We search 11 crystals that contain phosphorus for one with a Debye temperature of 175 K, give or take 7 K, running PET-OMat-S+D3(BJ) in UPET for one candidate at a time.

The table lists the volume per atom of every candidate, taken from earlier calculations.

| candidate | volume per atom (Å³) |
|---|---|
| AlP (R-3m) | 20.782 |
| Al2GaInSbAsP2 (Cm) | 24.073 |
| Al2GaSbP2 (P3m1) | 22.904 |
| AlIn4AsP4 (Cm) | 24.870 |
| Cd2Sn2AsP3 (C2) | 25.958 |
| Al5Sb2P3 (I-4m2) | 23.461 |
| In4B3P7 (Cm) | 18.367 |
| Ba2PI (R-3m) | 39.630 |
| Ga3SbAsP (Cm) | 23.769 |
| AlIn3Sb2P2 (Amm2) | 28.525 |
| In3AsP2 (Pmm2) | 26.536 |

For crystals that contain phosphorus, earlier results link a larger volume per atom to a lower Debye temperature in most cases. That guides which candidate comes next.

The calculation for AlIn4AsP4, our first pick, gives 302 K. Too high. We pick AlIn3Sb2P2 with a larger volume per atom of 28.525 Å³ and obtain 248 K. Since the value is too high, we try Ba2PI, which has a larger volume per atom (39.630 Å³). Result: 174 K. The result meets the target of 175 K, so this crystal is the answer.